Using WC in GPAW, we calculated the effective electron mass for one candidate at a time in order to find which of 14 crystals that contain gallium reaches 0.50 mₑ within 0.02 mₑ. Values of minimum direct gap for each candidate, taken from earlier calculations, are listed below.

| candidate | structure | minimum direct gap (eV) |
|---|---|---|
| YGaO3 | R-3c | 3.79 |
| Ga3As2P | P3m1 | 0.66 |
| AlGaO3 | R3c | 3.77 |
| Ga2O3 | R-3c | 2.67 |
| GaAlSb2 | R3m | 0.31 |
| GaAgO2 | P6_3/mmc | 1.80 |
| GaBN2 | R3m | 3.00 |
| GaPO4 | I-4 | 4.79 |
| GaP | zinc blende | 1.63 |
| Al2Ga2SbAs2P | Aem2 | 0.73 |
| Ga5As4P | I-4 | 0.58 |
| LaGaO3 | cubic perovskite | 3.54 |
| GaP | wurtzite | 1.25 |
| LiGaSe2 | I-42d | 2.05 |

In previous work on crystals that contain gallium, crystals with a larger minimum direct gap were found for the most part to have a larger effective electron mass. This observation informed the order in which candidates were examined. For the first candidate, GaPO4, the calculation gave 0.60 mₑ. The result lies above the target. The next candidate, YGaO3, has a smaller minimum direct gap (3.79 eV) and gave 0.51 mₑ. This crystal thus satisfies the target of 0.50 mₑ and concludes the search.